Task: find which of 9 crystals that contain gallium has a minimum direct gap of 0.973 eV, within 0.100 eV. The minimum direct gap is calculated for one candidate at a time, with PBEsol in VASP 6.6.1.

Volume per atom for each candidate, known from earlier calculations:

<table>
<tr><th>candidate</th><th>structure</th><th>volume per atom (Å³)</th></tr>
<tr><td>La2AlGaO6</td><td>R-3</td><td>11.24</td></tr>
<tr><td>AlGa5N6</td><td>R3</td><td>11.21</td></tr>
<tr><td>GaIn2P3</td><td>Imm2</td><td>23.50</td></tr>
<tr><td>Al2GaIn2N5</td><td>I-4m2</td><td>12.49</td></tr>
<tr><td>CaScGaC2</td><td>P-4m2</td><td>16.44</td></tr>
<tr><td>Al3Ga2BN6</td><td>Cm</td><td>9.94</td></tr>
<tr><td>LiGaO2</td><td>P6_3/mmc</td><td>10.84</td></tr>
<tr><td>Ba2Ga2HgO6</td><td>R-3m</td><td>16.97</td></tr>
<tr><td>CaLiGaP2</td><td>I-4m2</td><td>18.03</td></tr>
</table>

Guide for the choice: among crystals that contain gallium, a larger volume per atom has mostly come with a smaller minimum direct gap in earlier results.

First candidate: CaScGaC2. Its minimum direct gap is 0.589 eV. The value falls short. A crystal with a smaller volume per atom should help. Al2GaIn2N5, at 12.49 Å³, gives 0.968 eV. The target was 0.973 eV. This crystal meets it, so the search stops.